The question is which strain along [100] under uniaxial stress brings the Fermi velocity of MnGa2Ir (P4/mmm) to 5.72 ×10⁵ m/s, within 0.01 ×10⁵ m/s. Calculations with PBEsol in VASP 6.6.1 answer it. The available settings are -1, -0.5, 0, +0.5 and +1 %. No others can be run.

The search starts at +1 %. The result is 5.50 ×10⁵ m/s. The first setting lay at the edge of the range. The resulting value was too low. The search could only continue in one direction. It continued with 0 %. The value there is 5.63 ×10⁵ m/s.

Fitting a straight line to the last two points puts the target at about -0.69 %. The run at -0.5 %, the nearest option, gives 5.68 ×10⁵ m/s. The linear estimate from the last two runs is about -0.90 %. The closest setting on offer is -1 %. The result is 5.72 ×10⁵ m/s. This matches the target within the tolerance. The search ends here.